### Finding the thickness of a film with (110) faces at which SiN2 (Pa-3) has the wanted mean nearest-neighbour distance

For SiN2 (Pa-3), the task is to tune the thickness of a film with (110) faces until the mean nearest-neighbour distance is 1.5991 Å, within 0.0008 Å. Each setting is calculated with r2SCAN in VASP. Only the settings 4.7, 6.3, 7.9 and 9.4 Å are available for runs.

The first run, at 6.3 Å, gives 1.5948 Å. This is too low. A single run says nothing about which way the value moves, so we tried 7.9 Å as well and got 1.5974 Å.

The direction was right, but the step was too short. At 9.4 Å, further along, the result is 1.5993 Å. That meets the target of 1.5991 Å within the tolerance, which ends the search after three runs.

The runs described so far are summarised below, in the order in which we made them.

```
thickness (Å),mean nearest-neighbour distance (Å)
6.3,1.5948
7.9,1.5974
9.4,1.5993
```